Target: a band gap of 1.87 eV, within 0.10 eV, among 13 sheets that contain nitrogen. Calculations run one candidate at a time, with PBE in Quantum ESPRESSO. Each candidate and its mean nearest-neighbour distance, computed earlier:

| candidate | mean nearest-neighbour distance (Å) |
|---|---|
| Ge2BrN | 2.18 |
| Hf2BrN2Cl | 2.37 |
| WIN | 2.33 |
| GeSn3Br2N2 | 2.31 |
| AsN | 1.91 |
| GaAlN2 | 1.82 |
| Sn2BrN | 2.39 |
| WBrN | 2.26 |
| Ga3AlN4 | 1.83 |
| GaN | 1.85 |
| Ge3SnBr2N2 | 2.20 |
| WNCl | 2.20 |
| Zr2BrN2Cl | 2.38 |

Among sheets that contain nitrogen, a larger mean nearest-neighbour distance has mostly gone with a smaller band gap in earlier results, so that guides which candidate to try.

Starting with WBrN: 0.00 eV.

To raise the result, the next crystal has a smaller mean nearest-neighbour distance: Ga3AlN4, at 1.83 Å. Its calculation gives 2.42 eV.

A linear estimate from the last two results points to a mean nearest-neighbour distance near 1.93 Å. The closest remaining candidate is AsN, at 1.91 Å, which gives 1.89 eV.

That meets the target of 1.87 eV: AsN gives 1.89 eV.